## Finding a target band gap among sheets that contain bromine

This search looked among 12 sheets that contain bromine for one with a band gap of 2.07 eV, within 0.20 eV. Candidates were calculated one after another using r2SCAN+D3(BJ) in VASP.

For each candidate, the mean nearest-neighbour distance from earlier calculations is given here.

| candidate | form | mean nearest-neighbour distance (Å) |
|---|---|---|
| ZnCdBr2Cl2 | single layer | 2.556 |
| Lu2CIBrN | single layer | 2.147 |
| Bi2BrClO2 | single layer | 2.584 |
| BiBr3 | single layer | 2.879 |
| BiBrO | single layer | 2.610 |
| Cd3Br4Cl2 | single layer | 2.713 |
| TiBrO | 2 layers | 2.210 |
| CdGeBr6 | 2 layers | 2.532 |
| NbS2Br2 | 2 layers | 2.389 |
| IrBr3 | 2 layers | 2.496 |
| AuBr | 3 layers | 2.477 |
| SbBr3 | single layer | 2.592 |

The choice of the next candidate was guided by earlier results for sheets that contain bromine: in these, a larger mean nearest-neighbour distance was mostly found together with a larger band gap.

First, Lu2CIBrN was calculated, giving 0.00 eV. The result was below the target, and the next candidate was chosen with a larger mean nearest-neighbour distance. This was AuBr (2.477 Å), which gave 1.97 eV. The value was within the tolerance, so this crystal was taken as the result of the search.